The aim is to determine the pressure at which the lattice parameter c of TaPbTe3 (P6_3/mmc) reaches 5.705 Å to within 0.005 Å. The question is addressed through calculations with PBEsol in VASP. Runs were possible at 0, 1, 2 and 3 GPa only, and the discussion below is confined to these settings.

As a starting point, the calculation at 2 GPa gives 5.680 Å. At 1 GPa, the calculation gives 5.708 Å. This setting was selected because the preceding value was too low and because pressure usually shortens the lattice parameters. This is sufficiently close to the target value of 5.705 Å, and the search ends here. Between the runs, interpolation gives about 1.11 GPa as the setting at which the value would be exactly 5.705 Å.